**Search over biaxial strain in the (10-10) plane for a given density of Ti4W5 (P-3m1)**

For Ti4W5 (P-3m1), the biaxial strain in the (10-10) plane is varied until the density is within 0.020 g/cm³ of 12.766 g/cm³. The runs use r2SCAN in VASP 6.6.1. Only the following settings can be computed: -2, -1, 0, +1 and +2 %.

The search begins at +1 %, which gives 12.630 g/cm³. The last result is too low. Given that stretching a crystal usually lowers its density, the search moves to -1 %. This setting yields 12.887 g/cm³.

Fitting a straight line to the last two results puts the target near -0.1 %. The run is made at 0 %, the nearest available setting, giving 12.754 g/cm³. With this result the target of 12.766 g/cm³ is met within the tolerance, after three runs in total.